I want to find the biaxial strain in the (001) plane at which Si3Ge3N8 (Cc) has a mean nearest-neighbour distance of 1.7696 Å, within 0.0007 Å. For this I use MACE-MPA-0 in MACE. The runs I have available cover -0.75, 0, +0.75 and +1.5 % and nothing in between.

I begin at -0.75 %, which gives 1.7603 Å. The current result is too low. I use the fact that stretching a crystal usually moves its atoms apart, so 0 % is the natural next step. It gives 1.7655 Å.

A linear estimate based on the last two runs points to about +0.59 %. At +0.75 %, the nearest available setting, the result is 1.7700 Å. This is near enough to 1.7696 Å, and the search is finished.

For reference, here are all of these runs in the order I carried them out.

```
strain (%),mean nearest-neighbour distance (Å)
-0.75,1.7603
0,1.7655
0.75,1.7700
```